**Dependence of the band gap of Ba2ZrTiO6 (P4/mmm) on pressure**

For Ba2ZrTiO6 (P4/mmm), the pressure is sought at which the band gap equals 2.453 eV within 0.009 eV. All runs use PBEsol in ABINIT. Of all possible settings, only 0, 4, 8, 12 and 16 GPa are covered by calculations.

The search begins at 4 GPa, with a result of 2.327 eV. Since one run cannot show the direction, a second is made at 12 GPa after this low value. It returns 2.413 eV. A straight line through the last two runs reaches the target at about 15.7 GPa. The nearest available setting is 16 GPa, which gives 2.449 eV. With that, the result lies within the tolerance, and the search stops after three runs.